Screening crystals that contain indium by longitudinal speed of sound

Question: which of 11 crystals that contain indium has a longitudinal speed of sound of 5.8 km/s, within 0.1 km/s? We calculate the longitudinal speed of sound one candidate at a time, using LDA in CP2K. For all candidates, the mean atomic mass is known in advance:

| candidate | structure | mean atomic mass (u) |
|---|---|---|
| In2AsP | P-4m2 | 84 |
| YIn3 | Cu3Au type | 108 |
| In4Sb3P | P-4m2 | 107 |
| AlInAs2 | P-4m2 | 73 |
| GaInS3 | R32 | 56 |
| Ga3InAsN3 | Cm | 55 |
| ScInN2 | P-4m2 | 47 |
| AlIn3N4 | P-43m | 53 |
| InCuSe2 | I-42d | 84 |
| AlInSbN | R3m | 69 |
| GaIn2BiP2 | P3m1 | 95 |

For crystals that contain indium, earlier results link mean atomic mass and longitudinal speed of sound. As the mean atomic mass rises, the longitudinal speed of sound usually falls. The choice follows that link.

The first candidate is AlIn3N4. Its longitudinal speed of sound comes out as 6.2 km/s. This is too high. So we pick a crystal with a higher mean atomic mass: AlInSbN, at 69 u. It gives 4.4 km/s. A straight line through the last two results puts the target at a mean atomic mass of about 57 u. Of the remaining candidates, GaInS3 comes nearest (56 u). It gives 5.2 km/s. Since the value is too low, we look for a lower mean atomic mass. Ga3InAsN3 has 55 u. It gives 5.8 km/s. This crystal matches the target within the tolerance. The search is done.